### Tuning the minimum direct gap of Mo2Te3S (single layer) by biaxial strain in its plane

At what biaxial strain in its plane does the minimum direct gap of Mo2Te3S (single layer) equal 0.86 eV to within 0.02 eV? This is determined by r2SCAN+SOC calculations in the unnamed plane-wave code. The set of permitted settings is restricted to 0, +1.2, +2.4 and +4.8 %.

The search begins at 0 %, where the value obtained is 1.06 eV.

An extreme setting was used first and gave a value above the target. The search is thus confined to the settings on the opposite side, of which +2.4 % is taken next. It yields 0.86 eV.

The deviation from 0.86 eV is within the tolerance. The search is complete after two runs.